Data on Ni2BrN (P3m1): pressure and the resulting density

At which pressure does the density of Ni2BrN (P3m1) come to 7.081 g/cm³, within 0.040 g/cm³? Calculations with PET-MAD-S 1.6 in UPET 0.3.1 are used to answer this. Calculations are available only at the following settings: 0, 5, 10, 15 and 20 GPa.

The first run, at 0 GPa, gives 6.058 g/cm³. As the result to date is too low, and because pressure raises the density, the search moves to 5 GPa. This gives 6.462 g/cm³.

On a straight line through the two latest runs, the target falls at about 12.7 GPa. At 15 GPa, the nearest setting, the value is 6.955 g/cm³. The change was in the right direction but too small. Going on to 20 GPa gives 7.152 g/cm³. Here the search finishes with no setting inside the tolerance. The results for 15 GPa and 20 GPa, which sit next to each other among the available settings, bracket the target of 7.081 g/cm³. The nearest result is that of 20 GPa, 7.152 g/cm³, and a linear estimate puts the target at about 18.2 GPa.

Below, the runs set out above are listed in full, in the order in which they were made.

| pressure (GPa) | density (g/cm³) |
|---|---|
| 0 | 6.058 |
| 5 | 6.462 |
| 15 | 6.955 |
| 20 | 7.152 |